**Tuning the strain normal to the plane of ZnGaAsS (R3m) through the biaxial strain in the (0001) plane**

Using HSE06 in the unnamed code, we search for the biaxial strain in the (0001) plane at which the strain normal to the plane of ZnGaAsS (R3m) equals -0.75 % to within 0.08 %. Here the choice is limited: a run can be performed at -1.6, -0.8, +0.8 and +1.6 %, and at no other setting.

The search opens with a run at +0.8 %, which gives -0.39 %.

To correct a value that is too high, we use the fact that a crystal that is stretched in a plane usually gets thinner across it. It points to +1.6 % as the next setting, for which we find -0.77 %.

Since this is within the tolerance of the target, the search ends at this point.